# Searching crystals that contain silver for a target Debye temperature

The task is to find, among 10 crystals that contain silver, one with a Debye temperature of 273.32 K ± 5.00 K. Candidates are calculated one by one with PET-OMat-S in UPET.

The mean atomic mass of each candidate is already known:

| candidate | structure | mean atomic mass (u) |
|---|---|---|
| In6NiCu2Ag3Au3 | R3 | 119.3 |
| Y2AgGe2 | P4/mbm | 86.2 |
| MgAg2 | cubic Laves | 80.0 |
| Cu2Ag | cubic Laves | 78.3 |
| Ni2CuAg3Sn2 | Pm | 92.7 |
| AlCd2AgO4 | I-42m | 53.0 |
| Ga4Ag2As2Se3S | C2 | 76.1 |
| GaCuAg5Sn | Amm2 | 98.9 |
| AgAu2Pt3 | C2 | 181.2 |
| AlAgTe2 | I-42d | 97.5 |

In crystals that contain silver, mean atomic mass and Debye temperature mostly move in opposite directions, according to earlier results. So a higher mean atomic mass points to a lower Debye temperature. This guides the choice. The first calculation, for AlAgTe2, gives 187.61 K. Since this falls short of the target, the search moves to a lower mean atomic mass. AlCd2AgO4 has 53.0 u and gives 270.22 K. This crystal meets the target of 273.32 K. The search stops here.